The task is to pick out, from 16 crystals of space group Fm-3m, a crystal whose transverse speed of sound is 3.733 km/s within 0.100 km/s. Candidates are run one after another with PBE in VASP.

Earlier calculations already give the mean nearest-neighbour distance of every candidate. Listed below.

```
candidate  mean nearest-neighbour distance (Å)
PrMg3                                   3.2071
Rb2WCl6                                 2.6586
CrW3                                    2.6980
Cs2SnI6                                 3.2106
Mn3Al                                   2.4732
Cr3Mo                                   2.5429
Ba2LaSbO6                               2.2672
CsRbCd2F6                               2.4542
Ba2NbAlO6                               2.1704
TaFe3                                   2.5523
Cs2NaBiF6                               2.5017
Cs2RbGaF6                               2.2964
Ca2OsH6                                 1.9121
BaSrNb2O6                               2.2178
K2NbSbO6                                2.1716
Cs2PbF6                                 2.3872
```

Guide for the search: among crystals of space group Fm-3m, the mean nearest-neighbour distance and the transverse speed of sound have mostly moved in opposite directions in earlier results, a larger mean nearest-neighbour distance going with a lower transverse speed of sound. Started with TaFe3. Its transverse speed of sound comes out at 2.721 km/s. That is below the target. Moved to a smaller mean nearest-neighbour distance with BaSrNb2O6, at 2.2178 Å. Result: 3.734 km/s. Match found: this is the crystal that was looked for. Search closed.